Determination of the strain along [001] under uniaxial stress at which PtMo (Pmma) attains a specified uniaxial stress

A value of the strain along [001] under uniaxial stress is sought for which PtMo (Pmma) has a uniaxial stress of -3.14 GPa, within 0.50 GPa. The uniaxial stress is calculated with PBEsol using the unnamed code. No settings other than -1, -0.5, +0.5 and +1 % are available for runs.

Starting at -1 %, the calculation yields -4.49 GPa.

A value that is too low has been obtained up to this point. Given that more stretching needs more tensile stress, the next run is made at +0.5 %. The result is 2.17 GPa.

The last two runs, joined by a straight line, put the target at roughly -0.70 %. The run is made at -0.5 %, the nearest available setting, and gives -2.21 GPa.

A setting that meets the tolerance is not found. The target, -3.14 GPa, is bracketed by the results for the neighbouring settings -1 % and -0.5 %. The closer of these is -0.5 %, which gives -2.21 GPa. An estimate of about -0.70 % for the setting that would reach the target is obtained by linear interpolation.